Calculations with BLYP in VASP 6.6.1 are used to locate the thickness of a hydrogen-capped film with (10-10) faces at which the minimum direct gap of Si (P6_3/mmc) equals 1.264 eV to within 0.020 eV. Lattice parameters and atomic positions were fixed at the values from a PBEsol relaxation. Runs are available only at 6.6, 10, 13.3 and 16.6 Å.

The first run, at 16.6 Å, gives 0.836 eV. With the first run at an end of the range and its result too low, the remaining candidates lie on one side. 13.3 Å is run next and gives 0.904 eV. The last step went the right way but not far enough, so the next run is at 10 Å. It gives 1.021 eV. The change was in the right direction but too small. Going further, to 6.6 Å, gives 1.250 eV. The result matches the target of 1.264 eV within the tolerance, so the search stops after four runs.

The following table gives every run in the sequence in which it was carried out.

| thickness (Å) | minimum direct gap (eV) |
|---|---|
| 16.6 | 0.836 |
| 13.3 | 0.904 |
| 10 | 1.021 |
| 6.6 | 1.250 |